Search over biaxial strain in the (0001) plane for a chosen density of Sn2SeS3 (P3m1)

For Sn2SeS3 (P3m1), the biaxial strain in the (0001) plane that gives a density of 5.070 g/cm³, within 0.005 g/cm³, is sought with SevenNet-0+D3(BJ) calculations in SevenNet 0.13.0. Available settings for runs: -1, 0, +1 and +2 %, and none in between.

At 0 %, the result is 5.034 g/cm³.

The current value is too low. As stretching a crystal usually lowers its density, the search steps to -1 % and obtains 5.071 g/cm³.

This is within tolerance of the target, 5.070 g/cm³, and the search ends after two runs.

Interpolation between the runs gives about -0.97 % for exactly 5.070 g/cm³.